Calculations with PBEsol in the unnamed code are used to find which of 9 crystals of space group Fddd has a density of 4.46 g/cm³, within 0.20 g/cm³. They are made for one candidate at a time. The table below gives the mean atomic mass of each candidate, which is known beforehand.

| candidate | mean atomic mass (u) |
|---|---|
| TiSi2 | 35 |
| TiGe2 | 64 |
| HfSi2 | 78 |
| Na2SeO4 | 27 |
| Si2Ge | 43 |
| SrN6 | 25 |
| WSi2 | 80 |
| Li2SO4 | 16 |
| NbSn2 | 110 |

Within crystals of space group Fddd, earlier results show a higher mean atomic mass mostly paired with a higher density, and this is what guides the choice here.

We begin with WSi2 and obtain 9.97 g/cm³.

Since the value is too high, the next candidate is Li2SO4, with a lower mean atomic mass of 16 u. Its result is 2.59 g/cm³.

By a linear estimate the target should lie at a mean atomic mass of about 32 u. No remaining candidate is closer than TiSi2, at 35 u, and its result is 4.18 g/cm³.

A straight line through the last two results puts the target at a mean atomic mass of about 38 u. Of the remaining candidates, Si2Ge comes nearest, at 43 u, and it gives 4.47 g/cm³.

The result meets the target of 4.46 g/cm³ within the tolerance, and this crystal is the one sought.